Which of 8 crystals that contain oxygen has a density of states near the Fermi level of 0.694 states/eV per atom, within 0.020 states/eV per atom? The density of states near the Fermi level is calculated with WC in FLEUR, one candidate at a time. Before these calculations, all structures were relaxed with a different method, LDA. The mean atomic mass of each candidate is already known and is listed below.

\begin{tabular}{lrr}
\hline
candidate & structure & mean atomic mass (u) \\
\hline
BaFeO3 & cubic perovskite & 48 \\
Ba2IrO4 & I4/mmm & 76 \\
Ba6ZrSnO2 & P4/mmm & 107 \\
Ba6PtSnO2 & P4/mmm & 117 \\
LiInO & P4/mmm & 46 \\
NbO2 & rutile & 42 \\
La2TiMnO6 & Fm-3m & 48 \\
BaCu3O4 & Cmmm & 49 \\
\hline
\end{tabular}

Among crystals that contain oxygen, a higher mean atomic mass mostly goes with a higher density of states near the Fermi level, as earlier results show. The search uses this to pick candidates. We start with BaFeO3 and obtain 0.225 states/eV per atom. The result is too low. With a higher mean atomic mass of 76 u, Ba2IrO4 is next and gives 0.475 states/eV per atom. Linear estimate for the mean atomic mass: about 101 u. The nearest remaining candidate, Ba6ZrSnO2 at 107 u, gives 1.169 states/eV per atom. Outcome of the search: no crystal found. The guiding rule, applied to the data collected, narrows the mean atomic mass of the wanted crystal to the range from 76 u to 107 u. No candidate left untried has a mean atomic mass inside it. Closest so far: Ba2IrO4, at 0.475 states/eV per atom.